For Li4SiGeO6 (Cm), the question is which strain along [001] under uniaxial stress yields a minimum direct gap of 4.363 eV, within 0.009 eV. The answer is sought through PBEsol calculations performed with VASP 6.6.1. Calculations are available only at the following settings: -2.4, -1.2, 0, +1.2 and +2.4 %.

At -1.2 %, the initial calculation yields 4.510 eV. A second run is needed to find the direction, the first value being too high. It is made at +1.2 % and gives 4.416 eV. From the last two runs, a linear estimate puts the target at approximately +2.6 %. The nearest setting that can be used is +2.4 %, which gives 4.364 eV. This meets the target within the tolerance. The search concludes after three runs.